Calculations with PBEsol in the unnamed plane-wave code are carried out at several values of the share of In replaced by Re until the lattice parameter a of InAs (zinc blende) lies within 0.002 Å of 6.075 Å. Results can be obtained at 0, 3.7, 6.25 and 12.5 % and at no other setting.

At 0 %, the starting point, the result is 6.088 Å. At the extreme setting used first, the value was too high. This leaves only the settings on one side to be tried. The run at 6.25 % gives 6.059 Å.

The straight line through the two most recent results meets the target at about 2.8 %. The nearest possible setting is 3.7 %, and it gives 6.075 Å. This falls within the tolerance of the target, so the search ends.